The question here is which biaxial strain in the (0001) plane brings the volume per atom of PtRh2Ru3 (P3m1) to 13.154 Å³ within 0.030 Å³. It is answered with LDA calculations in VASP. At settings other than -3, -2, -1 and 0 %, no runs could be done.

A first run at 0 % results in 13.488 Å³. Up to this point the value was too high. It is known that stretching a crystal usually gives it more volume, so the search moved to -1 % and obtained 13.316 Å³. A straight line through the last two runs reaches the target at about -1.9 %. The nearest available setting is -2 %, which gives 13.145 Å³. This meets the target within the tolerance, which ended the search.